Which pressure brings Mg2Si (antifluorite) to the wanted Poisson's ratio?

Our target is a Poisson's ratio of 0.208 for Mg2Si (antifluorite), within 0.002. We vary the pressure and calculate each setting with PBEsol in Quantum ESPRESSO 7.5. At present the workflow accepts just the settings 0, 1.5, 3 and 4.5 GPa.

We start at 0 GPa and get 0.175. Because the first run starts at the end of the available range and falls short of the target, the search continues only on the remaining side. Setting 1.5 GPa follows and yields 0.188. A linear estimate from the last two runs puts the target near 3.8 GPa. We run the nearest available setting, 4.5 GPa, and get 0.209. That meets the tolerance, and the search for 0.208 ends here.

We list the runs from this report in the table below, keeping the order in which they were made.

\begin{tabular}{lr}
\hline
pressure (GPa) & Poisson's ratio \\
\hline
0 & 0.175 \\
1.5 & 0.188 \\
4.5 & 0.209 \\
\hline
\end{tabular}